### Selection from crystals that contain lithium by effective hole mass

Calculations with r2SCAN in Quantum ESPRESSO were used to find, among 8 crystals that contain lithium, one whose effective hole mass is 0.52 mₑ, within 0.05 mₑ. One candidate was calculated at a time. The calculations were done on structures that had previously been relaxed with PBE. For each candidate the minimum direct gap was known beforehand from earlier calculations, as shown in the following table.

```
candidate,structure,minimum direct gap (eV)
LiAgH2,Pmn2_1,2.4
LiHS,Pmc2_1,3.9
Li2TaNbS6,R3,1.1
LiNbS3,R3c,1.2
LiTaO3,R-3,4.6
RbLiNb2O6,R3,4.4
Li3AgO3,P4_2/mnm,1.7
Li4AgI5,I4/mmm,3.3
```

In the search, use was made of earlier results for crystals that contain lithium, which show that a larger effective hole mass is mostly found together with a larger minimum direct gap.

First, LiTaO3 was calculated, with a result of 1.81 mₑ.

The result exceeded the target, and Li4AgI5, whose minimum direct gap was 3.3 eV, was chosen for its smaller minimum direct gap. It gave 0.49 mₑ.

This lies within the tolerance, and the search was stopped after two runs, with this crystal as the result.